Maximum zone-centre phonon frequency without LO shift across crystals that contain arsenic: search for a target value

The task was to identify, among 14 crystals that contain arsenic, a crystal with a maximum zone-centre phonon frequency without LO shift of 451.9 cm⁻¹ ± 20.0 cm⁻¹. I calculated candidates one by one using MACE-MPA-0 in MACE.

I start from the mean nearest-neighbour distance of the candidates, which earlier calculations have already determined. The values are listed below.

```
candidate,structure,mean nearest-neighbour distance (Å)
Li2Fe2AsP,P4mm,2.386
Al12BiSb4AsP6,Cm,2.446
ZnCo2As,Heusler,2.509
Al4GaSbAs4,R3m,2.488
AlGa2As2N,Pm,2.197
Cs5Sr2As3,I4/mmm,3.558
SrAl2InAs,P3m1,2.784
GaIn4As2P3,R3m,2.570
KMn2As2,I4/mmm,2.609
Al2Ga6SbAs7,P3m1,2.494
LaZnAgAs2,P3m1,2.703
Sc2GaAsN4,Pm,1.958
Ca6As2TeC,P4/mmm,2.918
B4SbAsP2,Pmm2,2.038
```

Earlier results for crystals that contain arsenic show that those with a larger mean nearest-neighbour distance mostly have a lower maximum zone-centre phonon frequency without LO shift. I use this to guide the choice.

I began with ZnCo2As, whose maximum zone-centre phonon frequency without LO shift I calculated as 208.4 cm⁻¹. To bring the value up, I picked Sc2GaAsN4, with a smaller mean nearest-neighbour distance (1.958 Å), and got 658.1 cm⁻¹. The two latest results, joined by a straight line, point to a mean nearest-neighbour distance of roughly 2.211 Å. I chose AlGa2As2N, whose mean nearest-neighbour distance of 2.197 Å is closest, and got 460.4 cm⁻¹. With this result inside the tolerance, I have found the crystal, after three runs.